Among 13 crystals of three elements, I looked for one with a minimum direct gap of 2.3 eV to within 0.2 eV. The calculations were done with r2SCAN in the unnamed plane-wave code, one candidate at a time. We already have the mean nearest-neighbour distance of each candidate from earlier calculations. I have listed them here:

| candidate | structure | mean nearest-neighbour distance (Å) |
|---|---|---|
| HfSn3O8 | C222 | 2.053 |
| ScPdSb | half-Heusler | 2.746 |
| Si3GeO8 | C2 | 1.625 |
| LiSbO3 | R-3 | 1.994 |
| HfSi5N8 | R-3m | 1.840 |
| SrTiO3 | P6_3/mmc | 2.084 |
| KSbS2 | C2/c | 2.635 |
| Mg4SiGe | P4/mmm | 2.749 |
| Sc3AlN4 | Pmmm | 2.163 |
| HfGeO4 | P-6m2 | 1.779 |
| HgZnTe2 | R3m | 2.700 |
| Al5GaP6 | Pmm2 | 2.370 |
| Na3PO4 | Pnma | 1.801 |

The choice was guided by earlier results for crystals of three elements, where those with a larger mean nearest-neighbour distance mostly had a smaller minimum direct gap.

The first calculation, for Na3PO4, gave 4.5 eV. The value is too high, so the next choice was Al5GaP6, whose mean nearest-neighbour distance is larger at 2.370 Å. It came out at 1.9 eV. The linear estimate from the last two results is a mean nearest-neighbour distance of about 2.282 Å. The remaining candidate nearest to that is Sc3AlN4, at 2.163 Å, and it gave 0.7 eV. With Sc3AlN4, the result went the wrong way, which shows that the mean nearest-neighbour distance doesn't decide everything. I continued the search. Since the result is below the target, I moved to a smaller mean nearest-neighbour distance and took HfSi5N8 (1.840 Å), which gave 2.4 eV. That matches the target of 2.3 eV within the tolerance, so this is the crystal I was looking for. It took four runs to find it.